Using GPAW 26.7.0 with PBE, we locate the biaxial strain in the (001) plane at which Cu2SnS3 (Cc) reaches a mean nearest-neighbour distance of 2.3211 Å to within 0.0010 Å. The available settings are limited to -3, -2, -1 and 0 %.

The first run, at 0 %, gives 2.3409 Å. So far the result is too high. From physics, stretching a crystal usually moves its atoms apart. This points to −1 %, and the run gives 2.3311 Å.

From a straight line through the two most recent runs, the target lies at roughly −2.0 %. At −2 %, the closest available setting, we find 2.3216 Å. The result meets the target of 2.3211 Å within the tolerance, so the search stops after three runs.